Search among crystals that contain copper for a wanted elastic constant C11

Aim: among 14 crystals that contain copper, find one with an elastic constant C11 of 113.7 GPa, within 5.0 GPa. Candidates are calculated one by one with PET-OMat-S in UPET.

Earlier calculations give the following volume per atom for the candidates.

<table>
<tr><th>candidate</th><th>structure</th><th>volume per atom (Å³)</th></tr>
<tr><td>Ga4CuIr</td><td>I422</td><td>15.9</td></tr>
<tr><td>Cu5Pd4Sn3</td><td>P3m1</td><td>15.4</td></tr>
<tr><td>TaAlCu2</td><td>P4/mmm</td><td>14.0</td></tr>
<tr><td>Cu4SnN4</td><td>P-43m</td><td>12.1</td></tr>
<tr><td>In2CuAg</td><td>P-6m2</td><td>19.8</td></tr>
<tr><td>InCuAu2</td><td>I4/mmm</td><td>17.4</td></tr>
<tr><td>MgCd3Cu2O6</td><td>P31m</td><td>14.4</td></tr>
<tr><td>Cu7SiGe</td><td>P3m1</td><td>12.4</td></tr>
<tr><td>CuInS2</td><td>P-4m2</td><td>21.7</td></tr>
<tr><td>MgCuP</td><td>P-62m</td><td>14.9</td></tr>
<tr><td>TaCu</td><td>NiAs type</td><td>16.4</td></tr>
<tr><td>CuSbS2</td><td>P3m1</td><td>22.5</td></tr>
<tr><td>MgCu2SiSe4</td><td>I-42m</td><td>22.5</td></tr>
<tr><td>AlCoCu2</td><td>P4mm</td><td>11.9</td></tr>
</table>

Among crystals that contain copper, those with a larger volume per atom have mostly had a lower elastic constant C11 in earlier results. The choice follows this trend.

1. Run 1: TaCu. Result 177.8 GPa.
2. A larger volume per atom should lower the result. Candidate CuInS2 (21.7 Å³) gives 111.5 GPa.

That matches the target within tolerance. The search ends with this crystal.